### Search over pressure for a target lattice parameter a of H5C9SClO (P-1)

The aim was to find the pressure at which the lattice parameter a of H5C9SClO (P-1) reached 3.70 Å, within 0.02 Å. This was answered with r2SCAN+D3(BJ) calculations in the unnamed plane-wave code. Runs were possible only at the following settings: 0, 1, 2, 3 and 4 GPa.

The search began at 0 GPa, which gave 3.83 Å. The result up to this point was too high, and pressure usually shortens the lattice parameters. The search therefore went on with 1 GPa, which gave 3.71 Å. This was close enough to 3.70 Å, and the search was closed after two runs.